Search over thickness of a film with (110) faces for a chosen ionisation energy of GaSb (zinc blende)

At which thickness of a film with (110) faces does the ionisation energy of GaSb (zinc blende) come to 4.83 eV, within 0.02 eV? The search answers this with PBEsol calculations in VASP. Calculations are available only at 4.3, 8.6, 13 and 17.3 Å.

The search starts at 17.3 Å. The result is 4.46 eV. A value that is too low came from the first run. That run used a setting at the end of the range. The remaining candidates all lie on one side. 8.6 Å comes next. The result is 4.53 eV. Further in the same direction lies 4.3 Å. The run there gives 4.82 eV. The tolerance is met. The search took three runs in total.